### SrTiO3 (R-3): reaching a target density by varying the biaxial strain in the (10-10) plane

For SrTiO3 (R-3), the task is to find the biaxial strain in the (10-10) plane at which the density comes to 4.77 g/cm³, give or take 0.01 g/cm³. The runs were done with PBEsol in the unnamed code. Since the calculations can only be done at -1.5, 0, +1.5 and +3 %, the question really comes down to which of these settings gets closest.

I started at +1.5 %, which gives 4.61 g/cm³. The current result is too low, and stretching a crystal usually lowers its density. Putting those two together, the next setting to try was -1.5 %. It gave 4.77 g/cm³. That is within the tolerance, so the search stops here.